Selecting from crystals of space group R-3 by formation energy

Among 12 crystals of space group R-3, we seek one with a formation energy of -3.2254 eV/atom ± 0.1000 eV/atom, computing candidates in turn with MACE-MPA-0+D3(BJ) using MACE.

The table gives the known mean atomic mass of every candidate.

\begin{tabular}{lr}
\hline
candidate & mean atomic mass (u) \\
\hline
CaSnO3 & 41.36 \\
La2TiPbO6 & 62.89 \\
InGeTe3 & 114.05 \\
Ba2ScBiO6 & 62.46 \\
Sc6TeO12 & 31.02 \\
Sr2ScBiO6 & 52.52 \\
Ca2ScBiO6 & 43.01 \\
AsI3 & 113.91 \\
LuSbO3 & 68.95 \\
MgSnO3 & 38.20 \\
GeSbTe3 & 115.44 \\
TaNbAg2O6 & 58.56 \\
\hline
\end{tabular}

Earlier results show that crystals of space group R-3 with a higher mean atomic mass mostly have a higher formation energy. The selection follows this trend. Ca2ScBiO6 is tried first, with a formation energy of -2.6792 eV/atom. Too high. A lower mean atomic mass is needed, so Sc6TeO12 (mean atomic mass 31.02 u) is calculated, giving -3.2924 eV/atom. This crystal is the one sought, and the search ends.